### Which biaxial strain in the (001) plane gives LaYAl2O6 (I-42m) the wanted mean nearest-neighbour distance

The mean nearest-neighbour distance of LaYAl2O6 (I-42m) is to be brought to 1.971 Å (tolerance 0.001 Å) by varying the biaxial strain in the (001) plane. Each run uses PBEsol in Quantum ESPRESSO 7.5. Available settings for the runs: -3.6, -2.4, -1.2 and 0 %. No other values can be run.

Starting at -1.2 %, the result is 1.988 Å. Current value: too high. Since stretching a crystal usually moves its atoms apart, the next setting is -2.4 %. Result: 1.979 Å. Straight-line estimate: -3.5 %. Next run at the nearest available setting, -3.6 %. Result 1.971 Å. The target was 1.971 Å, and this result is within tolerance. Done.